We look for the biaxial strain in the (010) plane that gives ZnSe2C2 (Pc) an in-plane stress of -3.1 GPa, to within 0.3 GPa. Each run is a PBEsol calculation in Quantum ESPRESSO. We may pick from -2.4, -1.2, +1.2 and +2.4 %. No other setting can be run.

First try: -1.2 %. This gives -1.4 GPa.

Our value is too high. Because more stretching needs more tensile stress, the search moves toward -2.4 %. That run gives -3.1 GPa.

Target reached: -2.4 % gives -3.1 GPa. The search needed two runs.